The aim is to find, among 14 films with (110) faces, one with a density of states near the Fermi level of 1.046 states/eV per atom (tolerance 0.050 states/eV per atom). Candidates are calculated one by one using PBEsol in Quantum ESPRESSO. For each candidate, the mean nearest-neighbour distance is already known from earlier calculations and is given here.

```
candidate     crystal structure                     film  mean nearest-neighbour distance (Å)
TiTaRu2(110)                  –   9 Å, Ta at the surface                                2.590
B3SbP2(110)                   –  10 Å, Sb at the surface                                1.955
ScZrCu2(110)             P4/mmm                    4.5 Å                                2.577
V(110)                      bcc                   12.6 Å                                2.492
ScCd(110)             CsCl type                   12.3 Å                                3.001
Ti2N(110)              I4_1/amd                    5.8 Å                                1.969
Fe3NiB2(110)               Fmm2                    5.4 Å                                2.043
HfCoW(110)                 Fmmm                    6.4 Å                                2.511
Ti2VN3(110)              I4/mmm                    8.3 Å                                2.009
Al2CoNi(110)             P4/mmm                    6.0 Å                                2.420
MnNi2Sn(110)            Heusler                    4.2 Å                                2.479
FeW3(110)                 Fm-3m                    8.7 Å                                2.595
ScN(110)              rock salt                    7.9 Å                                2.143
AlRu(110)             CsCl type                    8.4 Å                                2.563
```

Among films with (110) faces, a larger mean nearest-neighbour distance has mostly gone with a higher density of states near the Fermi level in earlier results. The search used this as a guide.

Starting with TiTaRu2(110), the calculated density of states near the Fermi level is 0.575 states/eV per atom.

As the result falls short of the target, the next candidate has a larger mean nearest-neighbour distance. ScCd(110) (3.001 Å) yields 1.226 states/eV per atom.

As the result exceeds the target, the next candidate has a smaller mean nearest-neighbour distance. FeW3(110) (2.595 Å) yields 1.023 states/eV per atom.

This crystal is therefore the one sought, and the search ends here.